## Cu2ZnSnSe4 (I-4): locating the biaxial strain in the (001) plane that yields a chosen volume per atom

For Cu2ZnSnSe4 (I-4), the biaxial strain in the (001) plane is sought at which the volume per atom equals 22.530 Å³ to within 0.030 Å³. The volume per atom is calculated with PBEsol using VASP 6.6.1. The accessible settings are limited to -1.2, 0, +1.2 and +2.4 %, and the answer is therefore confined to these values.

The initial run at 0 % returned 22.715 Å³. The present result is too high, and because stretching a crystal usually gives it more volume, the appropriate side of the range is clear. The next run, at −1.2 %, returned 22.514 Å³. The result agrees with the target of 22.530 Å³ within the tolerance, so no further runs are needed. The search took two runs.